AuGe2SbTe5 (P3m1): finding the biaxial strain in the (0001) plane that gives the wanted density

The task: find the biaxial strain in the (0001) plane at which AuGe2SbTe5 (P3m1) has a density of 7.41 g/cm³, within 0.01 g/cm³. We use rev-vdW-DF2 in VASP for each run. Only a fixed set of settings can be run: -2, -1, 0, +1 and +2 %.

The first try is at +2 %, and it gives 7.27 g/cm³. The last value was too low. Since stretching a crystal usually lowers its density, the right move is toward 0 %. The result there is 7.37 g/cm³. The linear estimate from the last two runs is about -0.8 %. The nearest setting is -1 %. There we get 7.41 g/cm³. That falls within the tolerance. We are done after three runs.